We determine the biaxial strain in the (0001) plane at which AlIn3O6 (R3) has a minimum direct gap of 2.22 eV. The tolerance is 0.01 eV. Calculations use RPBE as implemented in SIESTA 5.4.2. We used structures relaxed previously with LDA. Calculations are available only at -1.6, -0.8, 0, +0.8 and +1.6 %.

We begin with −1.6 %, which gives 2.27 eV. At the edge of the available range, the first setting gives a value above the target. The search is thus restricted to one side. Setting 0 % is tried next and yields 2.16 eV. We draw a straight line through the last two results. It reaches the target at about −0.87 %. At −0.8 %, the nearest option, we obtain 2.22 eV. It matches 2.22 eV within the tolerance. The search ends after three runs.